**Au4Mo (C2/m): adjusting biaxial strain in the (010) plane to reach a set maximum instantaneous d-shell moment**

We looked for the biaxial strain in the (010) plane at which Au4Mo (C2/m) has a maximum instantaneous d-shell moment of 2.43 μB, to within 0.01 μB, using PBEsol+DMFT in w2dynamics. We did not relax the structures again. They had been relaxed earlier with PBEsol. DMFT describes the paramagnet at 600 K. Runs were only possible at -1, 0, +1 and +2 %.

The search began at 0 %. The result was 2.36 μB.

The value fell short of the target. To find the direction, we added a run at -1 % and obtained 2.32 μB.

A straight line through the last two runs reached the target at about +1.8 %. The nearest available setting was +2 %, which gave 2.43 μB.

With that, the target was met and the search was closed.

All runs described above are listed below in the order in which they were made.

```
strain (%)  max. instantaneous moment of a d shell (μB)
0                                                  2.36
-1                                                 2.32
2                                                  2.43
```